On the choice of strain along [100] under uniaxial stress that gives Ga5InAs3P3 (Pm) a desired band gap

The question here is at which strain along [100] under uniaxial stress the band gap of Ga5InAs3P3 (Pm) reaches 1.32 eV, within 0.01 eV, and calculations with HSE06@PBE in GPAW are used to answer it. The geometries on which these values rest were obtained earlier by relaxation with PBEsol. At our disposal are runs at the settings -4.5, -3, -1.5 and 0 % and at no others, and it is within this set that the answer has to be found.

Starting at 0 %, one obtains 1.63 eV. The search began at an end of the available settings, where the result proved too high. With every remaining option on the opposite side, the natural next step was -1.5 %, and it produced 1.61 eV. Since the last step moved towards the target without reaching it, the setting is carried on to -3 %, which yields 1.54 eV. This is closer, though not yet close enough, so we continue in the same direction to -4.5 %, where the result is 1.33 eV. This meets the target 1.32 eV within the tolerance, which concludes the search after four runs.